Crystals that contain bismuth with a prescribed formation energy

Which of the 9 crystals that contain bismuth has a formation energy of -2.049 eV/atom, within 0.040 eV/atom, is found by calculating candidates in turn with BLYP in SIESTA. The following table lists the mean atomic mass of the candidates, which is known beforehand.

```
candidate,structure,mean atomic mass (u)
Ca2NbBiO6,P4/mmm,47.8
Sc3BiO6,R3,44.0
ScGa2BiO6,R3,48.9
Al3BiO6,R3,38.6
CaZrBi2,R-3m,137.3
Sr2TaBiO6,P4/mmm,66.1
TaPb2BiO6,P4/mmm,90.0
LaGa2BiO6,R3,58.3
Ca2TaBiO6,P4/mmm,56.6
```

Among crystals that contain bismuth, a higher mean atomic mass has mostly gone with a higher formation energy in earlier results. The search uses this as a guide. First candidate: Al3BiO6, with -2.519 eV/atom. The value is below the target. The next candidate, LaGa2BiO6, has a higher mean atomic mass of 58.3 u and yields -2.035 eV/atom. This crystal meets the target -2.049 eV/atom within the tolerance, so it is the one sought. The search ends after two runs.